## Strain along [010] under uniaxial stress required for a target volume per atom in W3MoSe6S2 (Pm)

Calculations with LDA in SIESTA are used to find the strain along [010] under uniaxial stress at which W3MoSe6S2 (Pm) has a volume per atom of 19.00 Å³, within 0.03 Å³. Runs are possible only at the following settings: -1.5, 0, +1.5 and +3 %.

A value of 19.54 Å³ results from the initial run at +3 %.

Because stretching a crystal usually gives it more volume, and the value so far is too high, the search was moved to +1.5 %. A value of 19.37 Å³ was found.

By linear estimate, the target should be reached at about -1.8 %. The next run is therefore made at -1.5 %, which gives 19.01 Å³.

The tolerance is met, and the search is concluded after three runs.